## SbAsTe2Se (single layer): setting the minimum direct gap by changing the biaxial strain in its plane

This search looks for the biaxial strain in its plane at which the minimum direct gap of SbAsTe2Se (single layer) comes to 0.782 eV, within 0.005 eV. Each run uses PBE in GPAW. Only the values 0, +1.5, +3 and +6 % can be sampled in the calculations.

At 0 %, the first run gives 0.886 eV.
Run one used the outermost setting, and the value came out too high. The remaining settings are all on one side. The search moved to +3 %. This run gave 0.843 eV.
The last two runs, joined by a straight line, point to about +7.3 %. At +6 %, the nearest available setting, the result is 0.779 eV.
This meets the target of 0.782 eV within the tolerance. The search ends.